## Crystals of space group I-4 screened for isotopically pure lattice thermal conductivity at 300 K

Which of 8 crystals of space group I-4 has an isotopically pure lattice thermal conductivity at 300 K of 6.6 W/(m K), within 0.4 W/(m K)? The isotopically pure lattice thermal conductivity at 300 K is calculated with PET-OMat-S in UPET, one candidate at a time.

Earlier calculations give the transverse speed of sound for each candidate. The values are listed below.

| candidate | transverse speed of sound (km/s) |
|---|---|
| LiPbBO4 | 2.5 |
| ZnCu2GeSe4 | 2.3 |
| Zn2GeSnAs4 | 2.5 |
| GaCuHg2Se4 | 1.7 |
| Al2GaBN4 | 5.9 |
| GaCuHg2S4 | 2.0 |
| GaCuHg2Te4 | 1.6 |
| LiSnBO4 | 3.2 |

The choice is guided by earlier results. For crystals of space group I-4, a higher transverse speed of sound mostly means a higher isotopically pure lattice thermal conductivity at 300 K.

1. The search begins with Al2GaBN4. The result is 59.5 W/(m K).
2. This is too high. The next candidate should have a lower transverse speed of sound. ZnCu2GeSe4, at 2.3 km/s, gives 5.0 W/(m K).
3. Too low. Next comes LiPbBO4, whose transverse speed of sound is higher at 2.5 km/s. Its result is 6.7 W/(m K).

Its result lies within the tolerance of the target value, 6.6 W/(m K). This crystal is the one sought.